Target: a minimum direct gap of 1.326 eV, within 0.005 eV, for MgZn5O6 (P3m1). Setting varied: biaxial strain in the (10-10) plane. Method: vdW-DF in SIESTA 5.4.2. All calculations use structures previously relaxed with PBE. No setting other than -0.8, 0, +0.8 and +1.6 % can be run.

At 0 %, the first run yields 1.375 eV.

Above the target, and with one run the way to go is unclear. The run at +1.6 % gives 1.276 eV.

The linear estimate from the last two runs is about +0.79 %. The closest setting available is +0.8 %, which gives 1.325 eV.

That result meets the target of 1.326 eV within the tolerance. The search stops after three runs.

Each run mentioned above appears in the table below, earliest first.

| strain (%) | minimum direct gap (eV) |
|---|---|
| 0 | 1.375 |
| 1.6 | 1.276 |
| 0.8 | 1.325 |